## Reaching a target surface energy in NiTe2 (CdI2 type) by adjusting the thickness of a film with (10-10) faces

The target is a surface energy of 0.615 J/m² for NiTe2 (CdI2 type), with a tolerance of 0.003 J/m². Runs with PBEsol in GPAW 26.7.0 are made at different values of the thickness of a film with (10-10) faces until it is met. Runs can be carried out at 6.7, 10, 13.3 and 16.6 Å, and at no other setting.

The initial run is made at 6.7 Å and gives 0.533 J/m². The opening run, at an outermost setting, returned a value below the target. All remaining candidates lie on one side of it. The search continues with 13.3 Å, which gives 0.624 J/m².

The results at 6.7 Å and 13.3 Å bracket the target. A run at 10 Å, which lies between them, gives 0.616 J/m². This result is within the tolerance. No further run is needed.